### Finding the biaxial strain in the (100) plane that gives In2AsP (P-4m2) the wanted strain normal to the plane

The task is to find out at which biaxial strain in the (100) plane the strain normal to the plane of In2AsP (P-4m2) equals 1.495 %, within 0.100 %, using calculations with LDA in VASP 6.6.1. The available settings are -2, -1, +1 and +2 %, and runs can only be done at these values.

The calculation at -1 % comes first and gives 0.746 %. Our result is too low, so we need to move the setting. We know that a crystal that is stretched in a plane usually gets thinner across it. That points us to -2 %, which gives 1.561 %. Good, that lies within the tolerance of the target value. The search ends here.